Screening crystals that contain oxygen for a target electronic permittivity

Among 12 crystals that contain oxygen, I am looking for one with an electronic permittivity of 2.482, within 0.200. I calculate the electronic permittivity one candidate at a time with PBEsol in VASP.

For each candidate, the band gap from earlier calculations is listed below.

| candidate | structure | band gap (eV) |
|---|---|---|
| SrZrO3 | Pnma | 3.73 |
| HfSnO3 | cubic perovskite | 1.70 |
| Al2GaInO6 | P-3m1 | 2.65 |
| CaGeO3 | R-3 | 3.88 |
| SbO2 | C2/c | 2.20 |
| Na3LiAl4O8 | C2 | 3.81 |
| BaSO4 | Cmcm | 5.71 |
| LaCuO2 | P6_3/mmc | 2.43 |
| LaAlPbO4 | I4mm | 2.33 |
| LiNbO2 | P6_3/mmc | 1.66 |
| KNa3Te2O6 | P-3 | 3.48 |
| Ba2BiPO6 | Fm-3m | 2.65 |

To choose the next candidate, I relied on earlier results for crystals that contain oxygen: in these, a larger band gap mostly comes with a lower electronic permittivity.

The first calculation, for SbO2, gives 5.429. Above target, so the next candidate is CaGeO3, with a larger band gap of 3.88 eV. It gives 3.830. From a linear estimate over the last two runs, the band gap should be about 5.30 eV. The closest remaining candidate is BaSO4 at 5.71 eV, which gives 2.617. With this result, I have found the crystal I was looking for, after three runs.